## Density of Sc2InN3 (P-3m1) as a function of pressure

At which pressure does the density of Sc2InN3 (P-3m1) come to 5.702 g/cm³, within 0.007 g/cm³? I used revPBE calculations in SIESTA to find out. My runs can be set up at 0, 1.5, 3 and 4.5 GPa and nowhere else.

The first run, at 0 GPa, gives 5.564 g/cm³. The current value is too low. From physics, pressure raises the density. The next setting is therefore 3 GPa, and there the value is 5.657 g/cm³.

A straight line through the last two runs reaches the target at about 4.5 GPa. The nearest setting available is 4.5 GPa, which gives 5.702 g/cm³. This is within the tolerance, so I ended the search here.

All runs are collected in the following table in the order in which they were carried out.

```
pressure (GPa)  density (g/cm³)
0                         5.564
3                         5.657
4.5                       5.702
```